The band gap of ZnBeO2 (P3m1) as a function of thickness of a film with (11-20) faces

Calculations with rSCAN in VASP were used to determine the thickness of a film with (11-20) faces for which ZnBeO2 (P3m1) reaches a band gap of 2.881 eV, within 0.010 eV. Each structure was first relaxed with PBE, and these calculations started from the result. Calculations are available only at 4.5, 5.9, 7.4 and 8.9 Å, so the answer is limited to these settings.

Starting at 5.9 Å, we obtain 3.019 eV.

As the result is too high and the direction is not yet known, a second run at 8.9 Å followed, giving 2.875 eV. With this the target of 2.881 eV is met within the tolerance, and the search is complete.